I looked for the pressure that brings the volume per atom of Ba2NbSnO6 (P4/mmm) to 13.031 Å³, within 0.060 Å³, using r2SCAN in VASP 6.6.1 and trying one setting after another. Runs are possible only at 0, 5, 10 and 15 GPa, so that is the set of settings to choose from.

The first setting was 0 GPa, with a result of 14.258 Å³.

The value so far was too high, and since pressure lowers the volume per atom, the next setting had to lie on the side that corrects this. I chose 5 GPa, which gave 13.726 Å³.

Drawing a straight line through the last two results puts the target at roughly 11.5 GPa. The closest setting I could use was 10 GPa, and there the result was 13.319 Å³.

A linear estimate from the last two runs gives roughly 13.5 GPa, and since 15 GPa is the nearest available setting, I ran that and obtained 13.008 Å³.

Since this lies within the tolerance, the search was complete after four runs.